Calculations with PBEsol in VASP 6.6.1 are used to find a pressure for Si2PbC3 (P3m1). At that setting, the density should equal 6.558 g/cm³ within 0.010 g/cm³. Only the settings 0, 1.5, 3 and 6 GPa can be computed. Values between them are not available.

The first run, at 0 GPa, gives 6.522 g/cm³. The current value is too low. We recall that pressure raises the density. This points to 1.5 GPa as the next setting, and the calculation gives 6.579 g/cm³. Neither 0 GPa nor 1.5 GPa gives a result within the tolerance, although the target of 6.558 g/cm³ lies between them. No other setting lies in between. The closest result is 6.579 g/cm³, from 1.5 GPa. A straight line between the two points meets the target near 0.9 GPa.